I want to find, among 11 crystals of three elements, one with a Debye temperature of 377.42 K, within 10.00 K. I compute the candidates one after another with PET-MAD-S 1.6 in UPET 0.3.1. The table below lists the mean nearest-neighbour distance of each candidate, taken from earlier calculations.

| candidate | mean nearest-neighbour distance (Å) |
|---|---|
| Ga4BiSb3 (Pmm2) | 2.672 |
| Ga6As5N (P31m) | 2.244 |
| Hf2SeS (Imm2) | 2.643 |
| HfWO4 (Pmmm) | 2.020 |
| Th2SiGe (Pmc2_1) | 2.849 |
| LiAgCl2 (Pmmn) | 2.591 |
| Al5As3P2 (R3m) | 2.407 |
| TaSF2 (P4/mmm) | 2.110 |
| TaNbC2 (P2/m) | 2.226 |
| In2CN (P4/mmm) | 2.350 |
| ReMoO6 (P4mm) | 1.816 |

For crystals of three elements, earlier results show the mean nearest-neighbour distance and the Debye temperature mostly moving in opposite directions: a larger mean nearest-neighbour distance, a lower Debye temperature. I choose the candidates with this in mind.

I begin with ReMoO6 and obtain a Debye temperature of 535.31 K. With the result above the target, I go to a larger mean nearest-neighbour distance and calculate Ga6As5N (2.244 Å). It gives 354.61 K. The linear estimate points to a mean nearest-neighbour distance of about 2.190 Å. I take TaNbC2, whose mean nearest-neighbour distance of 2.226 Å is nearest among the remaining ones, and get 510.37 K. Outcome: no crystal found. The window for the mean nearest-neighbour distance set by the results and the search rule runs from 2.226 Å to 2.244 Å, and I have no untried candidate inside it. Closest result: Ga6As5N, 354.61 K.